Finding the right pressure for a chosen lattice parameter c in KNbSe3 (R3m)

At which pressure does the lattice parameter c of KNbSe3 (R3m) reach 8.91 Å, give or take 0.02 Å? Calculations with PET-MAD-S 1.6 in UPET can answer that. Only 0, 1.5, 3 and 4.5 GPa are available as settings for the runs.

We start at 0 GPa and get 9.14 Å. The value so far is too high. Since pressure usually shortens the lattice parameters, the next setting to try is 1.5 GPa, which gives 9.01 Å.

The linear estimate from the last two runs is about 2.7 GPa. The nearest setting to that is 3 GPa, and the run there gives 8.90 Å. This is close enough to the target of 8.91 Å, and the search stops.